For Pb2SO5 (C2/m), the question is which share of Pb replaced by Ba brings the density to 6.7 g/cm³ within 0.1 g/cm³. Calculations with SevenNet-l3i5 in SevenNet were used to find out. The calculations were limited to the settings 0, 25, 50, 75 and 100 %. Any answer therefore refers to one of these values rather than to a point in between.

Starting at 75 % gives a value of 4.8 g/cm³. Since this is too low and a single run gives no direction, a second run followed at 100 %, giving 4.3 g/cm³. The last step went the wrong way, so the next run was on the other side, at 50 %. It gives 5.3 g/cm³.

This is closer but still short of the target, so I moved further in the same direction to 25 %, which gives 5.9 g/cm³. Moving in the same direction but further, to 0 %, gives 6.6 g/cm³. As this falls within the tolerance, no further runs were needed.